We searched 13 crystals that contain tin for a crystal whose maximum zone-centre phonon frequency without LO shift equals 422 cm⁻¹ to within 20 cm⁻¹, calculating one candidate at a time with PBE in GPAW 26.7.0.

Previously calculated values of the bulk modulus for the candidates are summarised below.

| candidate | bulk modulus (GPa) |
|---|---|
| MgSnN2 (P3m1) | 114.8 |
| Si2Ge3Sn (Imm2) | 63.6 |
| GeSn2S3 (P-3m1) | 57.2 |
| Ba2ZrSnO6 (P4/mmm) | 144.6 |
| Si3GeSn2 (P3m1) | 59.8 |
| Si6SnPb (P-42m) | 66.2 |
| Cs2SnCl6 (Fm-3m) | 8.8 |
| SnPbO3 (cubic perovskite) | 148.7 |
| Si5Sn3 (P-43m) | 62.7 |
| RbSnBr3 (cubic perovskite) | 19.6 |
| Sn3N4 (I-43d) | 82.6 |
| SiSnC2 (P3m1) | 158.1 |
| Ba2SnPbO6 (Fm-3m) | 116.8 |

For crystals that contain tin, previous results indicated that a higher bulk modulus was mostly accompanied by a higher maximum zone-centre phonon frequency without LO shift. This trend was used to choose the next candidate.

Starting with SnPbO3, we obtained 638 cm⁻¹. As the last result was too high, the search moved to a lower bulk modulus and took MgSnN2 (114.8 GPa), giving 646 cm⁻¹. The rule of thumb failed for MgSnN2, whose result lay further from the target. The bulk modulus alone was therefore not decisive, and the search went on. The next candidate, Si6SnPb, was chosen for its lower bulk modulus of 66.2 GPa, because the previous value was too high. It gave 436 cm⁻¹. This value agreed with the target of 422 cm⁻¹ within the tolerance, and the crystal was taken as the one sought.